**Locating the biaxial strain in the (001) plane at which BaSe (rock salt) attains a target in-plane stress**

The question addressed is which biaxial strain in the (001) plane brings the in-plane stress of BaSe (rock salt) to −0.74 GPa, within 0.10 GPa. Answers are obtained from MS2 calculations carried out in VASP 6.6.1. Calculations are available only at the following settings: -1.5, -0.75, +0.75 and +1.5 %.

A first calculation is made at +0.75 % and returns 0.71 GPa. The result up to this point is too high. Given that more stretching needs more tensile stress, the setting −0.75 % is examined next. It gives −0.77 GPa. This is within the tolerance around the target, and no further runs are needed. The search required two runs in total. Interpolated between the runs, the setting that gives exactly −0.74 GPa lies near −0.720 %.